The question is at which share of Cs replaced by K the transverse speed of sound of CsCl (CsCl type) reaches 2.52 km/s, within 0.04 km/s. We answer it with LDA calculations in VASP. For this question, only the settings 0, 25, 50, 75 and 100 % are open to us in the runs.

At 25 %, the first calculation gives 1.90 km/s. The value is below the target. A single run does not show the direction, so we try 50 % next and obtain 2.04 km/s.

The last step went the right way but not far enough. We go further, to 100 %, and obtain 2.49 km/s. Since this value is within the tolerance, we stop here, after three runs.